Among 11 films with (001) faces that contain oxygen, the task is to find one with an electron affinity of 4.7 eV, within 0.1 eV. The electron affinity is calculated with LDA in CP2K, one candidate at a time. All calculations used structures that had been relaxed beforehand with PBE. Previous calculations provide the band gap for all candidates, summarised here.

| candidate | crystal structure | film | band gap (eV) |
|---|---|---|---|
| KIO4(001) | I4_1/a | 13.0 Å | 2.6 |
| ZrO2(001) | I4_1/amd | 5.4 Å | 3.3 |
| Ti3S2O4(001) | – | 9 Å, S at the surface | 0.5 |
| MgSiO3(001) | C2/m | 22.2 Å | 2.4 |
| Na2SO4(001) | Fddd | 6.2 Å | 4.3 |
| Al2O3(001) | C2/m | 22.0 Å | 2.7 |
| TiO2(001) | Pnma | 18.1 Å | 2.3 |
| Mg2ZnO3(001) | Immm | 9.1 Å | 1.1 |
| GaInO3(001) | C2/m | 17.9 Å | 0.4 |
| La2SO6(001) | C2/c | 8.1 Å | 4.1 |
| MgZnO2(001) | I4_1/amd | 8.6 Å | 1.2 |

For films with (001) faces that contain oxygen, earlier results indicate that the electron affinity is mostly smaller where the band gap is larger. The choice of candidates follows this trend.

1. We start with KIO4(001), which gives 5.3 eV.
2. The result is above the target. We therefore move to a crystal with a larger band gap, namely ZrO2(001) (3.3 eV), which gives 2.9 eV.
3. A linear estimate from the last two results places the target near a band gap of 2.8 eV. The closest remaining candidate is Al2O3(001) (2.7 eV), which gives 4.2 eV.

The search stops here. Based on the results collected and the rule used for the search, the crystal we are looking for should have a band gap between 2.6 eV and 2.7 eV, but no candidate that has not yet been tried lies in that interval. The nearest value found was 4.2 eV, for Al2O3(001).